Using HSE06@PBE in GPAW 26.7.0, we search for the pressure at which the band gap of TaO2F (P4_2/mmc) equals 3.942 eV, give or take 0.005 eV. Structural relaxation was carried out earlier with PBE and not repeated for these calculations. Since calculations could be done at 0, 1.5, 3, 4.5 and 6 GPa only, the question must be answered among these values.

The search opens with a run at 0 GPa, which gives 3.872 eV.

Starting from the end of the range gave a value that was too low. That leaves settings on one side only. With 3 GPa the result is 3.919 eV.

The linear estimate from the last two runs is about 4.5 GPa. The nearest setting we can use is 4.5 GPa, giving 3.941 eV.

This is within the tolerance, so the search ends here.